Suppose we need a crystal with a density of 8.3 g/cm³, within 0.1 g/cm³, from a set of 14 crystals that contain tungsten. Calculations with PBE+D3(BJ) in VASP are done for one candidate after another. We already know the mean atomic mass of every candidate, as the table below shows.

```
candidate	structure	mean atomic mass (u)
W3TeS5	Cm	93
W2Mo2Se5S3	Pm	88
WSnSe2N2	P4mm	81
W3MoTe4S4	P3m1	107
WN	I4/mmm	99
HfWSe4	P-6m2	113
W3MoTeS7	Cm	83
W3SnTe4S4	P3m1	109
VW3Te4S4	P3m1	103
TiWMo2S8	Pm	57
WAsI	P-6m2	129
TaWTeSe3	Imm2	122
PtW3S8	P-6m2	84
ZrWSe3S	P3m1	91
```

Earlier results help here. Among crystals that contain tungsten, those whose mean atomic mass is higher mostly have a density that is higher, and this guides the choice.

We begin with W2Mo2Se5S3, which gives 7.7 g/cm³. Being below the target, this points to a higher mean atomic mass, so we try W3TeS5 at 93 u. It yields 8.3 g/cm³. This crystal is the one we were looking for, found after two runs.